**Longitudinal speed of sound of GaSb (zinc blende) as a function of share of Sb replaced by As**

The aim is the share of Sb replaced by As giving GaSb (zinc blende) a longitudinal speed of sound of 4.60 km/s, within 0.06 km/s, found by PBE calculations in VASP. Results are available solely for 0, 25, 50, 75 and 100 %.

The first run, at 100 %, gives 4.73 km/s.
With the first run at the end of the range already too high, the remaining candidates lie on one side. Of these, 75 % comes next and gives 4.45 km/s.
Between the neighbouring settings 75 % and 100 %, the result passes 4.60 km/s, but neither setting comes within the tolerance. 100 % comes closest, with 4.73 km/s. A linear estimate puts the target at about 88 %.